This search looks for the biaxial strain in the (0001) plane that brings the maximum zone-centre phonon frequency without LO shift of Cd3TeSeS (P3m1) to 354 cm⁻¹, with a tolerance of 1 cm⁻¹, using Stillinger-Weber calculations run in LAMMPS. We were able to run the calculations at -1.5, 0, +1.5 and +3 %, and at no other settings.

We begin at +1.5 %, which yields 342 cm⁻¹. Because the value lies below the target and the direction is not yet known, we add a run at +3 %. It yields 335 cm⁻¹. A straight line through the last two runs reaches the target at about -1.1 %. The nearest available setting is -1.5 %, which gives 357 cm⁻¹. Since the results at -1.5 % and +1.5 % bracket the target, we try 0 %, which lies in between, and obtain 350 cm⁻¹. No setting among those available is within the tolerance. The results for the neighbouring settings -1.5 % and 0 % enclose the target of 354 cm⁻¹, and the nearer one is -1.5 % with 357 cm⁻¹. If the result varies linearly between them, the target corresponds to about -0.9 %.